Sought: the share of Rb replaced by Na that gives RbMgF3 (cubic perovskite) a band gap of 6.895 eV, within 0.050 eV. All runs were made with vdW-DF-cx in SIESTA 5.4.2. Relaxation of the crystal structures had been carried out with PBE in advance. No settings other than 0, 25, 50, 75 and 100 % were considered in the calculations.

The search is started at 25 %, where 6.763 eV is obtained. This is too low, and the direction cannot be told from one run, so a second run is made at 50 %, giving 6.548 eV. By a linear estimate from the last two runs, the target lies at about 10 %. The run is made at the nearest available setting, 0 %, and gives 6.994 eV. No setting met the tolerance. The target 6.895 eV lies between the results for the neighbouring settings 0 % and 25 %, but neither result falls within the tolerance. The closest result, 6.994 eV, was obtained with 0 %. A linear interpolation between the two results reaches the target at about 11 %.